Target: an ionisation energy of 6.1 eV, within 0.1 eV, for one of 9 films with (10-10) faces that contain oxygen. Calculations are done one at a time with PBEsol in the unnamed code. Listed here: mean nearest-neighbour distance for every candidate, taken from earlier calculations.

```
candidate,crystal structure,film,mean nearest-neighbour distance (Å)
Si5Se2O8(10-10),–,"7 Å, Se at the surface",1.7412
Mg3Zn2CdO6(10-10),P31m,10.0 Å,1.9438
SiO2(10-10),–,"7 Å, O at the surface",1.5649
MgCdO2(10-10),R-3m,3.6 Å,2.0806
AlCuO2(10-10),P6_3/mmc,12.3 Å,1.8518
AlAgO2(10-10),P6_3/mmc,7.5 Å,1.9269
K2Ge2Pb2O7(10-10),P-3,15.0 Å,1.9664
MgZnO2(10-10),R-3m,4.3 Å,1.8899
SrNiO3(10-10),P6_3mc,4.6 Å,1.9902
```

Choice of candidate uses a trend from earlier results: among films with (10-10) faces that contain oxygen, those with a larger mean nearest-neighbour distance mostly have a lower ionisation energy.

First candidate: MgZnO2(10-10), with an ionisation energy of 4.1 eV. The result is below target. Next comes SiO2(10-10), whose mean nearest-neighbour distance is smaller at 1.5649 Å, and it gives 7.4 eV. Drawing a straight line through the two latest points gives a mean nearest-neighbour distance of roughly 1.6929 Å. Si5Se2O8(10-10), with 1.7412 Å, is nearest and yields 6.1 eV. This crystal fits the target, and the search ends after three runs.